**Search over share of Sn replaced by Ge for a chosen lattice parameter a of YPtSn (half-Heusler)**

Which share of Sn replaced by Ge gives YPtSn (half-Heusler) a lattice parameter a of 6.4096 Å, within 0.0100 Å? Each run is an r2SCAN calculation in the unnamed plane-wave code. Only the settings 0, 25, 50, 75 and 100 % are open for runs.

First run at 25 %: 6.5710 Å. Too high. One run does not show which way to go, so a second run is made at 75 %: 6.4696 Å.

Right direction, not far enough. Next at 100 %: 6.4163 Å. This meets the target within the tolerance, and no further runs are needed.